Here the task is to find which biaxial strain in the (0001) plane gives HfMoN2 (P-6m2) a mean nearest-neighbour distance of 2.1817 Å, within 0.0020 Å, and r2SCAN calculations in the unnamed code do the work. Keep in mind, though, that runs are possible at -2, -1, 0, +1 and +2 % and nowhere in between.

The first run is at 0 %, and it comes out at 2.1910 Å. The value so far is too high, and since stretching a crystal usually moves its atoms apart, the next setting to try is -2 %, which gives 2.1735 Å. From the last two runs, a straight line suggests about -1.1 %. So -1 % is next, being the nearest we have, and it comes out at 2.1819 Å. That is close enough, and with three runs made the search is finished.